### Tuning CdPbSeS (P3m1) to a wanted uniaxial stress by varying the strain along [11-20] under uniaxial stress

At what strain along [11-20] under uniaxial stress does CdPbSeS (P3m1) reach a uniaxial stress of -0.6 GPa, to within 0.1 GPa? Calculations with r2SCAN in VASP can settle this. The settings available are -1, -0.5, +0.5 and +1 %. No other values can be run.

Starting at +1 %, the run gives 0.5 GPa. The value so far is too high. Since more stretching needs more tensile stress, the next setting to try is -0.5 %, and that gives -0.3 GPa. A linear estimate from the last two runs says about -1.06 %. So the next run is at -1 %, the nearest available, giving -0.6 GPa. That meets the target within the tolerance, and the search ends here.

All of the runs discussed so far, in the sequence they were performed:

| strain (%) | uniaxial stress (GPa) |
|---|---|
| 1 | 0.5 |
| -0.5 | -0.3 |
| -1 | -0.6 |